# Searching crystals of space group Cmcm for a crystal with the density of states near the Fermi level I need

The search covers 12 crystals of space group Cmcm, looking for a density of states near the Fermi level of 1.017 states/eV per atom within 0.030 states/eV per atom, and each candidate is calculated individually with AM05 in VASP 6.6.1. For each candidate, the volume per atom is known from previous calculations and is shown below.

```
candidate,volume per atom (Å³)
Re3B,12.2
Pd,15.2
AlCu2,12.3
ThAl,25.9
NiB,7.8
Cu2Pt,12.7
TiCu2,12.9
ThRh,22.3
Al2Ru,13.7
NiCu2,11.0
ThAu,25.0
ThPt,23.8
```

For crystals of space group Cmcm, earlier results show that the density of states near the Fermi level is mostly higher where the volume per atom is larger, so the search follows that trend.

The first candidate is Al2Ru, and its density of states near the Fermi level comes out at 0.359 states/eV per atom.

That is too low, so the next candidate should have a volume per atom that is larger: ThAu, with 25.0 Å³. It gives 1.033 states/eV per atom.

This is the crystal we were looking for, so the search stops here.